## Picking one of the crystals that contain germanium by its density

Among 13 crystals that contain germanium, find one with a density of 3.83 g/cm³ (tolerance 0.20 g/cm³). Calculations: LDA in CP2K 2026.2, one candidate per run. Candidates and their known mean atomic mass:

| candidate | structure | mean atomic mass (u) |
|---|---|---|
| Si5Ge2Sn3 | R3m | 64.2 |
| Ge6Sn2TeSe7 | Pm | 84.6 |
| Si5Ge | I-4m2 | 35.5 |
| Ca3GeS | Imma | 45.0 |
| SiGe2Pb | P3m1 | 95.1 |
| V2GeC | P6_3/mmc | 46.6 |
| Ge6Te2Se3S | Pm | 80.0 |
| GeSn2Te2Se | P3m1 | 107.4 |
| Ge2SnS3 | Cm | 60.0 |
| Si4GeC3 | P-4m2 | 27.6 |
| In2GeTe4 | R3m | 116.1 |
| Sc2GeTe4 | R-3m | 96.1 |
| Ge2SeS | Pmc2_1 | 64.1 |

Among crystals that contain germanium, those with a higher mean atomic mass have mostly had a higher density in earlier results. That guides which candidate to try.

GeSn2Te2Se goes first and gives a density of 6.47 g/cm³. Above the target. A lower mean atomic mass is tried with Ge2SnS3 (60.0 u), which gives 4.85 g/cm³. By a linear estimate the target needs a mean atomic mass of about 30.2 u. I ran Si4GeC3 (27.6 u), the nearest remaining, and got 3.82 g/cm³. That is the one, so no further candidates need to be checked.